Search over pressure for a set minimum direct gap of SiGe (zinc blende)

Target: a minimum direct gap of 1.697 eV for SiGe (zinc blende), within 0.020 eV. To get there, the pressure is changed and each run is calculated in GPAW 26.7.0 with PBEsol. Runs can be done only at 0, 1, 2, 3 and 4 GPa.

Beginning with 2 GPa, the value comes out at 1.816 eV.

With the value above target, the next run goes to 3 GPa to see the trend. It gives 1.929 eV.

A straight line through the last two runs reaches the target at about 0.9 GPa. The nearest available setting is 1 GPa, which gives 1.698 eV.

Target reached, and the search ends after three runs.